In this exercise we look for the pressure at which Sn4TeSeS2 (Pm) has a volume per atom of 23.0 Å³, within 0.1 Å³. The calculations are done with LDA in VASP 6.6.1. Runs are available only at 0, 1.5, 3 and 6 GPa, and no intermediate settings may be used.

A first calculation at 0 GPa yields 25.7 Å³.

At this stage the value is too high. It is known that pressure lowers the volume per atom, and so the setting 3 GPa should bring the value closer to the target. The run gives 24.1 Å³.

If the last two results are joined by a straight line, the target falls at about 5.1 GPa. We calculate at 6 GPa, the available setting nearest to it, and get 23.0 Å³.

The result lies within the tolerance, and the search for 23.0 Å³ is complete after three runs.